**Looking through films with (10-10) faces that contain magnesium for the work function we are after**

The goal is a work function of 2.369 eV, within 0.040 eV. The candidates are 8 films with (10-10) faces that contain magnesium. We compute them one by one using r2SCAN in VASP 6.6.1.

The table below lists the mean nearest-neighbour distance for each candidate. These values come from earlier calculations.

| candidate | crystal structure | film | mean nearest-neighbour distance (Å) |
|---|---|---|---|
| YMgTl(10-10) | P-62m | 6.5 Å | 2.96 |
| Mg2Sc(10-10) | P6_3/mmc | 11.1 Å | 3.16 |
| MgZn2(10-10) | P6_3/mmc | 8.9 Å | 2.69 |
| MgGaAu2(10-10) | P6_3/mmc | 11.4 Å | 2.64 |
| Mg2Cu3Si(10-10) | P6_3/mmc | 4.3 Å | 2.52 |
| BaMg2(10-10) | P6_3/mmc | 5.7 Å | 3.28 |
| MgAl2AgAu2(10-10) | P-3m1 | 11.6 Å | 2.64 |
| Mg2Pb(10-10) | CdI2 type | 11.7 Å | 3.04 |

Among films with (10-10) faces that contain magnesium, earlier results link the two properties. A larger mean nearest-neighbour distance mostly comes with a smaller work function. That guides the next choice. The search begins with MgGaAu2(10-10). Its work function is 4.207 eV. Above target. We go to Mg2Sc(10-10), with its larger mean nearest-neighbour distance of 3.16 Å, and get 3.517 eV. The result is too high, so the next mean nearest-neighbour distance should be larger. BaMg2(10-10) has 3.28 Å. It gives 2.368 eV. This is close enough to 2.369 eV. So this crystal is the one we wanted.